The task: find the thickness of a film with (010) faces that gives SrW2O6 (C2/m) an electron affinity of 3.851 eV, within 0.030 eV. We calculate with v2-sregTM in VASP. HSE06 provides the relaxed structures. The calculations here start from them. We can run the calculation only at 4.4, 8.8, 13.2 and 17.6 Å.

We begin with 17.6 Å. This gives 4.519 eV. The first run used a setting at one end of the range and gave a value that is too high. Only settings on one side remain. The next run therefore uses 13.2 Å, which gives 4.455 eV. The direction is right, the step too short. At 4.4 Å the result is 3.848 eV. This meets the target of 3.851 eV. The search ends.